Target: volume per atom of SiC (P6_3mc) equal to 10.432 Å³ ± 0.050 Å³, varying the biaxial strain in the (0001) plane. Method: PET-OMAD-S+D3(BJ), run in UPET 0.3.1. Calculations are available only at the following settings: -3, -1.5, 0, +1.5 and +3 %.

The search begins at 0 %, where the value obtained is 10.169 Å³. The setting +3 % is chosen next, since the value so far is too low and stretching a crystal usually gives it more volume. The calculation at +3 % gives 10.725 Å³. The linear estimate based on the last two runs is +1.4 %. At +1.5 %, the nearest setting available, the result is 10.446 Å³. At +1.5 %, with 10.446 Å³, the target of 10.432 Å³ is met after three runs.